**Finding the pressure that gives Rh (fcc) the wanted volume per atom**

Which pressure gives Rh (fcc) a volume per atom of 13.78 Å³, within 0.05 Å³? Calculations with PBE in the unnamed plane-wave code will tell us. Before guessing, remember that the setting can only be -2, -1, 0, 0.9, 2.1, 4.5, 9, 15, 22.5 and 30 GPa, because those are the runs we are able to do.

Our first run is at 0 GPa, and it returns 14.05 Å³. We are too high at this point. The physics helps here: pressure lowers the volume per atom. So we move to 9 GPa, and that gives 13.60 Å³. Drawing a straight line through these two points, the target falls at roughly 5.40 GPa. We go to 4.5 GPa, the closest setting we can use, and get 13.81 Å³. That is within the tolerance, so we stop.